## Selecting from crystals that contain lutetium by band gap

We look for a crystal with a band gap of 2.7 eV within 0.1 eV among 12 crystals that contain lutetium. Each candidate gets its own PBE calculation in the unnamed plane-wave code. Earlier calculations give the formation energy of each candidate, as the following table lists.

```
candidate	formation energy (eV/atom)
RbLuTi2O6 (Amm2)	-2.890
LuScO3 (R-3c)	-3.287
LaLuSc2Al4O12 (C2/m)	-3.149
SmLuIn2 (Heusler)	-0.427
LuSc3Al2Ga2O12 (R3)	-2.904
LuTaO4 (C2)	-3.149
Lu3Sc5Te (P-62m)	-0.274
Lu2Ni3Si5 (Ibam)	-0.743
LuNbSi2O8 (I-4m2)	-2.864
ErLu (WC type)	0.043
La2Lu2Y2O9 (P3m1)	-3.401
LuYSe2F2 (R-3m)	-2.823
```

To choose candidates, we use a trend from earlier results: among crystals that contain lutetium, a higher formation energy mostly comes with a smaller band gap.

The first candidate is LaLuSc2Al4O12, and its band gap comes out as 3.7 eV.

The value lies above the target, so the next candidate has a higher formation energy: LuYSe2F2 at -2.823 eV/atom, giving 1.8 eV.

A straight line through the last two results places the target at a formation energy of about -2.977 eV/atom. Among the remaining candidates, LuSc3Al2Ga2O12 comes nearest, with -2.904 eV/atom, and gives 4.3 eV.

That is too high, so we take a crystal with a higher formation energy: LuNbSi2O8, with -2.864 eV/atom. It gives 2.7 eV.

With this the target 2.7 eV is reached, and this crystal is our answer. The search uses four runs.